For AlGaIn2P4 (Pm), the share of P replaced by Si giving a distance to the site's neighbours of 2.4918 Å, with a tolerance of 0.0030 Å, was searched for. The calculations were carried out at the r2SCAN+D4 level using the unnamed code. No runs can be carried out except at 0, 6.25, 12.5 and 25 %.

Initially, 25 % was used, and 2.5191 Å was obtained. A value above the target was obtained in the first run, which used a setting at one end of the range. The search is therefore continued on the one remaining side, with 6.25 %. The result is 2.4789 Å. A straight line through the last two runs reaches the target at about 12.3 %. The nearest available setting, 12.5 %, was used next and gave 2.4938 Å. The target of 2.4918 Å is thus met within the tolerance, and the search is ended after three runs.